# Adjustment of biaxial strain in the (10-10) plane to reach a chosen mean nearest-neighbour distance for AlN (wurtzite)

The aim is to find the biaxial strain in the (10-10) plane that brings the mean nearest-neighbour distance of AlN (wurtzite) to 1.8912 Å within 0.0004 Å, using PBEsol calculations performed in GPAW. The available runs are restricted to the settings -0.5, 0, +0.5 and +1 %.

The first run, at +0.5 %, gives 1.8980 Å.
The last value was too high. Because stretching a crystal usually moves its atoms apart, the search continued at -0.5 %, where the value is 1.8915 Å.
At -0.5 % the result is 1.8915 Å, which meets the target of 1.8912 Å. The search took two runs.